This search targets a mean nearest-neighbour distance of 2.704 Å, within 0.030 Å, among 9 crystals of space group Pm-3m. Each candidate is calculated separately with rSCAN in GPAW.

The table lists each candidate with its known mean atomic mass.

| candidate | mean atomic mass (u) |
|---|---|
| Ca3SbAs | 63.4 |
| Na4BrCl3 | 34.8 |
| Mg3AsN | 32.4 |
| Bi | 209.0 |
| Sb | 121.8 |
| YB6 | 22.0 |
| Na4Br3Cl | 45.9 |
| S | 32.1 |
| Mg3PN | 23.6 |

Among crystals of space group Pm-3m, previous calculations indicate that those with a higher mean atomic mass tend to have a larger mean nearest-neighbour distance. The search uses this trend.

First, Mg3AsN is calculated, yielding 2.276 Å.

The result falls short of the target. We turn to Ca3SbAs, whose mean atomic mass is higher at 63.4 u, and obtain 2.966 Å.

From a straight line through the latest two points, the target corresponds to a mean atomic mass of about 51.6 u. We calculate Na4Br3Cl (45.9 u), the closest match, and obtain 2.933 Å.

To lower the result, the search moves to a lower mean atomic mass with Na4BrCl3 (34.8 u), which gives 2.845 Å.

Within the candidate set, the search yields no hit. The expected mean atomic mass of the wanted crystal, inferred from the results and the guiding rule, lies between 32.4 u and 34.8 u. No untried candidate falls in this range. The closest computed value is 2.845 Å, for Na4BrCl3.